### Which pressure gives Al3GaO6 (R3) the desired lattice parameter a

For Al3GaO6 (R3), we search for the pressure that gives a lattice parameter a of 4.749 Å within 0.003 Å. The runs use LDA in GPAW. Calculations are available only at 0, 4, 8 and 12 GPa.

We start at 0 GPa. This gives 4.812 Å.

The current result is too high. It is known that pressure usually shortens the lattice parameters. The search therefore moves to 4 GPa, which gives 4.790 Å.

The last two runs suggest, by a straight line, about 11.5 GPa. The closest setting we can use is 12 GPa. It yields 4.749 Å.

This value is close enough to 4.749 Å. The search is complete after three runs.